Screening crystals of space group C2/m for a target longitudinal speed of sound

The goal was to identify which of 10 crystals of space group C2/m has a longitudinal speed of sound of 5.496 km/s to within 0.100 km/s. For this purpose, the longitudinal speed of sound was calculated with MACE-MPA-0 in MACE, one candidate after another. Each candidate's mean atomic mass was known beforehand and is given in the table below.

```
candidate,mean atomic mass (u)
FePd3,94
Zr2Hf4NbN7,78
GeSnBi4Te8,146
Cs8TeSeS2,111
W3Si4Ge2,90
Sc2InCu3O6,41
ZnSnO2,54
La4AlCuO8,55
Fe3Pt2,112
Li3GaIn2O6,35
```

Earlier results for crystals of space group C2/m show that those with a higher mean atomic mass mostly have a lower longitudinal speed of sound, and this trend guided the choice among the candidates.

The first candidate, ZnSnO2, gives a longitudinal speed of sound of 3.945 km/s. As the value lies below the target, the search continued with Li3GaIn2O6, which has a lower mean atomic mass of 35 u and gives 5.462 km/s. With agreement within the tolerance, this crystal is the one sought, found after two runs.